This search asks which strain along [010] under uniaxial stress gives GeSnO4 (Cmmm) a volume per atom of 11.523 Å³, within 0.010 Å³. The calculations are done with PBE in CP2K. Runs can be done at -1.5, -0.75, 0, +0.75 and +1.5 %, but not at any setting in between or beyond.

Our starting point is -0.75 %, which gives 11.299 Å³. The value we have is too low, and we know that stretching a crystal usually gives it more volume. That points us to +0.75 %. This run gives 11.446 Å³. A linear estimate from the last two runs points to about +1.54 %. We use +1.5 %, the nearest setting we can run, and obtain 11.521 Å³. This run at +1.5 %, with 11.521 Å³, is close enough to 11.523 Å³, and the search ends here after three runs.